Which of the crystals of three elements has the wanted Debye temperature

Which of 9 crystals of three elements has a Debye temperature of 102.6 K, within 10.0 K? We calculate the Debye temperature for one candidate at a time, using MACE-MPA-0 in MACE. The following table gives the volume per atom of every candidate, taken from earlier calculations.

| candidate | structure | volume per atom (Å³) |
|---|---|---|
| TbZn2Ga | Heusler | 18.32 |
| Eu3CoO4 | Pm-3m | 14.95 |
| TaNbC2 | P4/nmm | 11.32 |
| Re3MoO12 | Pmmm | 13.80 |
| TaMo5N6 | P3m1 | 12.13 |
| ScGaN2 | P4/mmm | 10.82 |
| Y3TiO6 | P-62m | 17.62 |
| Hf3NbN4 | Pmmm | 11.56 |
| MgGeO3 | Cm | 11.26 |

The choice was guided by earlier results for crystals of three elements. In that group, those with a larger volume per atom mostly have a lower Debye temperature.

Our first candidate is MgGeO3, with a calculated Debye temperature of 515.2 K.

Since the result is too high, we look for a larger volume per atom. Y3TiO6 has 17.62 Å³. Its result is 325.1 K.

That value is too high. We move to a larger volume per atom and take TbZn2Ga, whose volume per atom is 18.32 Å³. The result is 100.2 K.

This is within the tolerance. So this crystal is the one, found after three runs.